In this exercise we search among 12 crystals that contain gallium for one whose bulk modulus is 49 GPa within 4 GPa. Each candidate is calculated in turn with MACE-MPA-0 in MACE. We start from what earlier calculations have already established, namely the mean nearest-neighbour distance of each candidate, given in the table that follows.

```
candidate,structure,mean nearest-neighbour distance (Å)
Al2Ga2In2SbAs5,C2,2.544
GaTe,rock salt,2.961
Ga2BP3,P3m1,2.180
AlGa3SbAs3,P3m1,2.513
Al2GaSb2As,Imm2,2.554
Al4Ga4As5PN2,Cm,2.163
Ga10SbAsP8,Pm,2.397
ScGaSi2O7,C2,1.713
AlGa4SbAs4,Cm,2.499
GaInN2,P3m1,2.014
Ga4InSb2As3,Cm,2.548
Lu3GaO6,R3,2.092
```

Earlier results for crystals that contain gallium show that mean nearest-neighbour distance and bulk modulus mostly move in opposite directions, so that a larger mean nearest-neighbour distance tends to go with a smaller value of bulk modulus. We use this to guide the choice among the candidates.

We start with GaInN2, for which the calculation gives 117 GPa.

Since the result is too high, we choose Al2GaSb2As, whose mean nearest-neighbour distance of 2.554 Å is larger. The calculation gives 54 GPa.

This is too high, so we turn to a crystal with a larger mean nearest-neighbour distance: GaTe, whose mean nearest-neighbour distance is 2.961 Å. It gives 49 GPa.

This crystal is therefore the one we were looking for.